# Finding the pressure at which CsGaO2 (Fd-3m) reaches a target minimum direct gap

Target: a minimum direct gap of 5.2 eV (tolerance 0.1 eV) for CsGaO2 (Fd-3m), to be reached by adjusting the pressure. Method HSE06@PBE, code GPAW. The structures used here come from an earlier relaxation with r2SCAN. The choice of setting is restricted to 0, 5, 10 and 15 GPa.

The first run, at 0 GPa, gives 4.7 eV. Too low at the extreme setting, so the next run moves inward. At 10 GPa the result is 5.6 eV.

A straight line through the last two runs reaches the target at about 5.6 GPa. The nearest available setting is 5 GPa, which gives 5.2 eV. That meets the target of 5.2 eV. Search complete.